### Which of the crystals of space group R-3m has the volume per atom we want

Let's search 13 crystals of space group R-3m for one whose volume per atom comes to 22.12 Å³, within 0.70 Å³, calculating one candidate at a time with PBE in VASP. For every candidate, we already know the mean atomic mass, listed here:

| candidate | mean atomic mass (u) |
|---|---|
| NaGa2F3 | 37 |
| ScAl2 | 33 |
| Zn3Cl2 | 53 |
| AsSe2 | 78 |
| GeSb2Te4 | 118 |
| Sb2Te2O3 | 78 |
| Cd5O2 | 85 |
| SbBr2 | 94 |
| AlB2P3 | 24 |
| HoAl3Br | 65 |
| InH2F3 | 29 |
| ScAl2P3 | 32 |
| Zr | 91 |

We can lean on earlier results here. For crystals of space group R-3m, a higher mean atomic mass mostly comes with a larger volume per atom.

Our first calculation is for NaGa2F3, which comes to 17.31 Å³. Below the target. Next is Zn3Cl2, whose mean atomic mass is higher at 53 u, giving 20.88 Å³. From a straight line through the last two results, we'd want a mean atomic mass around 59 u. That points to HoAl3Br (65 u), with a result of 30.67 Å³. So this is where the search ends up after three runs. From the results so far and the rule we used to steer it, the crystal we want should have a mean atomic mass between 53 u and 65 u, with 22.12 Å³ as the goal. None of the candidates we haven't tried yet falls inside that range. The closest result was for Zn3Cl2, at 20.88 Å³.